Among 13 sheets that contain selenium, a crystal with an ionisation energy of 5.19 eV, to within 0.04 eV, was sought. Candidates were calculated one after another with PBE+D3, using VASP 6.6.1. These calculations were performed on structures relaxed in advance with PBE+D3(BJ). Earlier calculations had already provided the band gap for each candidate, as shown below.

| candidate | form | band gap (eV) |
|---|---|---|
| BiSb3Te4Se2 | 2 layers | 0.397 |
| Bi2Te2Se | parallel, Te over Bi | 0.619 |
| MgSbSe3 | 3 layers | 0.931 |
| In3Se2S | 2 layers | 1.171 |
| Sb4Se3S3 | 3 layers | 0.230 |
| InSe | turned 180°, Se over Se | 1.254 |
| GeSnSe4 | single layer | 0.235 |
| GaSe | 4 layers | 1.092 |
| GaInSeS | single layer | 1.362 |
| AlAuSe2 | 4 layers | 0.413 |
| BiSbTe2Se | 3 layers | 0.309 |
| InCuP2Se6 | single layer | 0.618 |
| Sb2Se3 | 2 layers | 0.727 |

Earlier work on sheets that contain selenium had shown a general tendency for a larger band gap to accompany a higher ionisation energy, and the search followed this tendency.

The first candidate was AlAuSe2, whose ionisation energy came out as 4.75 eV. As the value fell short of the target, the next candidate was Sb2Se3, whose band gap was larger at 0.727 eV. The result was 4.96 eV. A linear estimate based on the last two results gave a band gap of about 1.071 eV. The candidate GaSe, with 1.092 eV, was closest and resulted in 5.19 eV. The value agreed with the target of 5.19 eV, so this crystal was taken as the one sought.